Finding the strain along [0001] under uniaxial stress that gives NbVBC (R3m) a chosen volume per atom

This search looks for the strain along [0001] under uniaxial stress that gives NbVBC (R3m) a volume per atom of 10.837 Å³, to within 0.010 Å³. Each run is a PW91 calculation in VASP. The possible settings are 0, +1, +2 and +3 %. Values between them were not calculated.

The search starts at +1 %. This gives 10.755 Å³. The result so far was too low. Since stretching a crystal usually gives it more volume, the next run used +3 %. It gave 10.855 Å³. The runs at +1 % and +3 % enclose the target. The next run, at +2 %, gives 10.805 Å³. The search found no setting within the tolerance. The target of 10.837 Å³ falls between the results for +2 % and +3 %. No setting lies between these two. The best result is that for +3 %, 10.855 Å³. A linear estimate puts the target at about +2.6 %.

All runs are given in the following table. They appear in the order in which they were made.

| strain (%) | volume per atom (Å³) |
|---|---|
| 1 | 10.755 |
| 3 | 10.855 |
| 2 | 10.805 |